## Finding the pressure that gives LaYCuS4 (I4mm) a chosen density

This section looks for the pressure at which the density of LaYCuS4 (I4mm) comes to 5.315 g/cm³ (to within 0.050 g/cm³). The calculations use PBEsol in VASP 6.6.1. A run may be requested at 0, 5, 10, 15 and 20 GPa, but not at any other setting.

Starting at 0 GPa, we obtain 5.052 g/cm³. As things stand the result is too low. We know that pressure raises the density, and this points towards 5 GPa. That setting gives 5.312 g/cm³. The result falls within the tolerance, so no further runs are needed. In all, two runs were made.